The task: find the biaxial strain in the (001) plane at which Al6CuAg (P4/mmm) has a mean nearest-neighbour distance of 2.734 Å, give or take 0.002 Å. Calculations with LDA, run in VASP, will answer it. In this tutorial, the only settings we can run are -0.8, 0, +0.8 and +1.6 %.

To begin, a run at +0.8 % yields 2.747 Å. So far the value is too high. Since stretching a crystal usually moves its atoms apart, the next setting should lie on the side this points to, so we try 0 %. It gives 2.735 Å. Here the result matches the target of 2.734 Å within the tolerance, and the search ends.